Finding the strain along [001] under uniaxial stress that gives Si5Ge3Sn2 (Cm) the wanted volume per atom

This search looks for the strain along [001] under uniaxial stress that brings the volume per atom of Si5Ge3Sn2 (Cm) to 24.07 Å³, within 0.01 Å³, using SevenNet-0 in SevenNet 0.13.0. Possible settings: -1.5, -0.75, 0, +0.75 and +1.5 % only.

Run one is at 0 % and gives 23.94 Å³. Current result too low, and stretching a crystal usually gives it more volume, so the search moves to +0.75 %. Result: 24.00 Å³.

A linear estimate from the last two runs points to about +1.63 %. The closest available setting, +1.5 %, gives 24.07 Å³. Close enough to 24.07 Å³, and the search stops here.